Which biaxial strain in the (001) plane gives SnPbO2 (Cmc2_1) a mean nearest-neighbour distance of 2.165 Å, to within 0.001 Å? Runs with rev-vdW-DF2 in VASP 6.6.1 settle the question. For this task, you pick your runs from 0, +1.5, +3 and +4.5 % and from nothing else.

The search begins at 0 %, which gives 2.174 Å.

The first value is too high, and the setting behind it already lies at the edge of the range. The remaining candidates all lie on one side, and +3 % comes next. It yields 2.165 Å.

With this result the search is complete.